The question is at which pressure the density of HfTi4N5 (Immm) reaches 7.31 g/cm³, within 0.01 g/cm³. Calculations with optB88-vdW in CP2K 2026.2 answer it. Calculations can be performed at 0, 2, 4 and 8 GPa and at no other setting.

Run 1: 0 GPa. Result: 7.26 g/cm³.

The current value is too low. It is known that pressure raises the density. The next setting is chosen on that basis. The run uses 4 GPa. It gives 7.36 g/cm³.

A straight line through the last two runs reaches the target at about 2.0 GPa. The nearest available setting is 2 GPa. It gives 7.31 g/cm³.

The target of 7.31 g/cm³ is met within the tolerance. The search stops here.